Using rev-vdW-DF2 in VASP, we went through 15 crystals that contain tin one candidate at a time, looking for one with a volume per atom of 27.6 Å³, within 0.7 Å³. The mean atomic mass of each candidate is already available, as the following table shows.

```
candidate  structure  mean atomic mass (u)
Sn2PbO3       P2_1/m                    82
GeSnSeS       Pmc2_1                    76
Cu2SiSnO4         Cm                    42
TiSn3S8           Pm                    55
HfSn2Se5S         Cm                    94
TaSnTe2S2      P-6m2                   103
WSnTe3Se        P3m1                   127
LaSnO         P4/nmm                    91
CuGe2SnO5       P3m1                    45
Sn2Te2SeS       P3m1                   101
ZrSnTe4         P2/m                   120
ZrSnSe4        P-3m1                    88
SnPbAsP          R3m                   108
SnS2          P6_3mc                    61
Sn2SeS        Pmn2_1                    87
```

Earlier work on crystals that contain tin shows that their mean atomic mass and volume per atom mostly rise together: a higher mean atomic mass tends to mean a larger volume per atom. This informs our choice.

First in line is LaSnO. Its volume per atom is 23.2 Å³. Being below the target, this calls for a candidate with a higher mean atomic mass. SnPbAsP, at 108 u, gives 32.3 Å³. Following a straight line through the previous two results, the target lies at a mean atomic mass of about 99 u. We therefore take Sn2Te2SeS, whose mean atomic mass of 101 u is closest among the rest, and obtain 28.2 Å³. This meets the target of 27.6 Å³ within the tolerance, so the search ends with this crystal.